### Setting the pressure to match a wanted mean nearest-neighbour distance for NiIrRu2 (P2/m)

At what pressure does NiIrRu2 (P2/m) reach a mean nearest-neighbour distance of 2.5802 Å, to within 0.0020 Å? To find out, we run LDA calculations in SIESTA at several settings. You can choose from 0, 5, 10 and 20 GPa. Other settings cannot be run.

At 0 GPa, the first calculation comes out at 2.6043 Å.

The result so far is too high. Since pressure usually brings the atoms closer together, the next run moves to 5 GPa, which gives 2.5920 Å.

From the last two runs, a linear estimate lands at about 9.8 GPa. The closest setting we have is 10 GPa. There the value is 2.5803 Å.

This is within the tolerance of the target, so the search stops here.